Target volume per atom for InCuSn2O6 (Pmm2) and the strain along [001] under uniaxial stress that gets there

This search looks for the strain along [001] under uniaxial stress giving InCuSn2O6 (Pmm2) a volume per atom of 14.742 Å³, with a tolerance of 0.030 Å³. Each run is a MACE-MPA-0 calculation in MACE 0.3.16. The set-up allows -2.4, -1.2, 0, +1.2 and +2.4 % only, so any answer has to come from one of these.

First run at 0 %: 14.589 Å³.

Current result too low. Physically, stretching a crystal usually gives it more volume. That points towards +2.4 %, which returns 14.829 Å³.

By a linear estimate the target sits at about +1.5 %, so the next run is at the nearest available setting, +1.2 %. Result: 14.683 Å³.

Neither +1.2 % nor +2.4 % is close enough, although 14.742 Å³ lies between their results and no setting exists in between. The nearer of the two is +1.2 %, at 14.683 Å³. A linear estimate gives roughly +1.7 % for the target.